Adjusting biaxial strain in the (001) plane to reach a set mean nearest-neighbour distance for GaInP2 (P-4m2)

At which biaxial strain in the (001) plane does the mean nearest-neighbour distance of GaInP2 (P-4m2) reach 2.3915 Å, within 0.0020 Å? This is answered with LDA calculations in SIESTA. The accessible settings are limited to -2, -1, 0, +1 and +2 %, and no intermediate values can be run.

The search starts at 0 %, which gives 2.4078 Å.

Because stretching a crystal usually moves its atoms apart, a value that is too high indicates which side to search next. The choice is -2 %, giving 2.3901 Å.

After two runs, the search ends at -2 %, where the result of 2.3901 Å meets the target of 2.3915 Å.

Between the runs, interpolation puts the point of exactly 2.3915 Å at about -1.84 %.